This search runs through 11 crystals of two elements, one PBEsol calculation in GPAW at a time, until a density of 10.5 g/cm³, within 0.4 g/cm³, turns up.

The mean atomic mass of every candidate is already known, as the table below lists.

| candidate | structure | mean atomic mass (u) |
|---|---|---|
| TaIr3 | Cu3Au type | 189.4 |
| SiC | Cc | 20.0 |
| HfH2 | fluorite | 60.2 |
| Ni3S2 | R32 | 48.0 |
| CuRu | Cmmm | 82.3 |
| Al5Ga3 | C2/m | 43.0 |
| ZnSe | rock salt | 72.2 |
| CdHg2 | P6/mmm | 171.2 |
| Al4W | Cm | 58.4 |
| MgAl | Fd-3m | 25.6 |
| LiZn | R-3m | 36.2 |

The search draws on a trend in earlier results for crystals of two elements. Those with a higher mean atomic mass mostly show a higher density.

The first candidate is MgAl, and its density comes out at 2.2 g/cm³.

Since the value lies below the target, we choose CuRu for its higher mean atomic mass, 82.3 u. Its result is 10.7 g/cm³.

This is the crystal the search is after, found after two runs.